# Density of Ni3S4 (Fd-3m) as a function of pressure

Problem: at which pressure does the density of Ni3S4 (Fd-3m) reach 5.177 g/cm³, within 0.020 g/cm³? Calculations with r2SCAN in VASP answer this. The set of settings for which results can be obtained is limited to 0, 4, 8 and 12 GPa.

Starting at 12 GPa gives 5.287 g/cm³. The value so far is too high. Since pressure raises the density, the next run uses 8 GPa. It gives 5.166 g/cm³. The tolerance is met, so no further run is needed.